The search seeks, among 13 crystals of space group Cmmm, one with a formation energy of −1.7585 eV/atom to within 0.0900 eV/atom, calculating each candidate in turn with PBEsol in Quantum ESPRESSO. The volume per atom of each candidate, known from earlier calculations, is listed below.

| candidate | volume per atom (Å³) |
|---|---|
| TiSi3O8 | 8.476 |
| TiIrO4 | 10.539 |
| TlBiI4 | 46.054 |
| ZrHf2TiN4 | 10.993 |
| ZrHfS4 | 22.423 |
| MnNF | 10.278 |
| WMo | 15.485 |
| Hf4CN3 | 11.596 |
| TiNbO4 | 11.020 |
| ZrSi3O8 | 9.046 |
| HfVSe4 | 22.810 |
| FeNiF4 | 11.453 |
| MgFeF4 | 11.456 |

For crystals of space group Cmmm, earlier results indicate that the formation energy mostly rises with the volume per atom: a larger volume per atom usually means a higher formation energy. This informs the selection.

Calculation begins with ZrSi3O8, whose formation energy is −2.8073 eV/atom.

Since the value is too low, ZrHfS4 follows, with its larger volume per atom of 22.423 Å³. The result is −1.5003 eV/atom.

To lower the result, WMo, with a smaller volume per atom of 15.485 Å³, is calculated next: −0.0035 eV/atom.

WMo moves the result away from the target, so more than volume per atom matters. To lower the result, TiIrO4, with a smaller volume per atom of 10.539 Å³, is calculated next: −1.9494 eV/atom.

From the last two results, a linear estimate gives a volume per atom of about 11.024 Å³. The closest candidate left is TiNbO4 (11.020 Å³), which gives −2.8878 eV/atom.

The result for TiNbO4 moved away from the target, against the rule of thumb, so volume per atom is not the only factor. To raise the result, Hf4CN3, with a larger volume per atom of 11.596 Å³, is calculated next: −1.7653 eV/atom.

This meets the target of −1.7585 eV/atom within the tolerance, so the crystal is the one looked for.